Which of 11 crystals of space group Cmmm has a density of 5.4 g/cm³, within 0.1 g/cm³? The density is calculated for one candidate at a time. The calculations use MACE-MPA-0+D3(BJ) in MACE.

The table below shows the known mean atomic mass of each candidate.

```
candidate,mean atomic mass (u)
BiSbO4,65.8
LiTa2AgO6,57.3
ZrHfO4,55.6
Zr3GeO8,39.5
La2ScAl3O9,36.5
TiSiO4,23.3
Ba2SrHf3O9,69.4
Sr3Hf2SnO9,58.8
Ba3Ti2SnO9,51.4
YAl3N4,28.2
HfSn3O8,55.2
```

Earlier results for crystals of space group Cmmm show a trend. Those with a higher mean atomic mass mostly have a higher density. This guides the choice. First comes ZrHfO4. Its result is 7.2 g/cm³. The value is too high. The next crystal, Zr3GeO8, has a lower mean atomic mass: 39.5 u. It gives 5.4 g/cm³. This is the crystal we were looking for.